The pressure at which Sr2TaBiO6 (Pmm2) attains a prescribed minimum direct gap

The pressure is varied until the minimum direct gap of Sr2TaBiO6 (Pmm2) lies within 0.01 eV of 3.23 eV. The minimum direct gap is obtained with HSE06 in VASP. The crystal structures had been relaxed beforehand with a different method, PBEsol. Only the settings 0, 2, 4 and 6 GPa are available for calculation.

Run 1 is at 0 GPa and gives 3.12 eV. A value that is too low at the end of the range leaves only one direction open. This was the case for the first run. The next run used 2 GPa. The calculation gave 3.17 eV. A straight line through the last two runs reaches the target at about 4.4 GPa. The nearest available setting is 4 GPa, which gives 3.21 eV. The direction was right, but the step was short. At 6 GPa, further on, the result is 3.23 eV. The deviation from 3.23 eV is within the tolerance. In total, the search took four runs.